Which pressure gives Si5Ge (Imm2) the wanted maximum zone-centre phonon frequency without LO shift?

The aim is a maximum zone-centre phonon frequency without LO shift of 572 cm⁻¹ for Si5Ge (Imm2), within 3 cm⁻¹, by changing the pressure. Each setting was calculated with Tersoff, using LAMMPS. One thing to be aware of is that the setting cannot be varied freely. Runs are possible at 0, 2, 4, 6 and 8 GPa and at no other values.

The first run, at 0 GPa, gives 531 cm⁻¹. Starting at an extreme setting has a useful consequence here: the value was too low, so every remaining candidate lies on the same side. The next run used 4 GPa and returned 560 cm⁻¹. A linear estimate from the last two runs suggests 5.7 GPa. I ran the nearest available setting, 6 GPa, and got 573 cm⁻¹. That meets the target: at 6 GPa the value is 573 cm⁻¹, close enough to 572 cm⁻¹. It took three runs in all.

Below are all the runs described above, listed in the order I made them.

```json
[
  {"pressure (GPa)": 0, "max. phonon at Γ, no LO shift (cm⁻¹)": 531},
  {"pressure (GPa)": 4, "max. phonon at Γ, no LO shift (cm⁻¹)": 560},
  {"pressure (GPa)": 6, "max. phonon at Γ, no LO shift (cm⁻¹)": 573}
]
```